Among 15 crystals of space group P-4m2, one with a maximum zone-centre phonon frequency without LO shift of 452.5 cm⁻¹ within 20.0 cm⁻¹ is the goal. We compute the maximum zone-centre phonon frequency without LO shift candidate by candidate with MACE-MPA-0 in MACE. For each candidate, earlier calculations already provide the volume per atom. The following table summarises these values.

| candidate | volume per atom (Å³) |
|---|---|
| GeSnPb2 | 35.55 |
| NbGaO4 | 10.68 |
| Pb2SeS | 38.65 |
| Na3Zr3In2C2 | 20.19 |
| Zr3NbO8 | 11.51 |
| In3AgP2Se2 | 27.83 |
| Ca2PbP2 | 26.93 |
| In2AsN | 21.83 |
| GaIn3Pt2 | 21.65 |
| Al2PN | 14.76 |
| TiCo3Rh3Mo | 13.21 |
| GaInP2 | 23.72 |
| WSiC2 | 11.59 |
| MgZn2CdTe4 | 32.68 |
| Y2AlInN4 | 15.02 |

For crystals of space group P-4m2, earlier results link a larger volume per atom to a lower maximum zone-centre phonon frequency without LO shift in most cases, and the search relies on this link.

1. A calculation for NbGaO4, the first candidate, yields 656.1 cm⁻¹.
2. That is too high, so the next candidate has a larger volume per atom: Na3Zr3In2C2, at 20.19 Å³. It gives 452.8 cm⁻¹.

This crystal is the one the search looks for, so the search ends.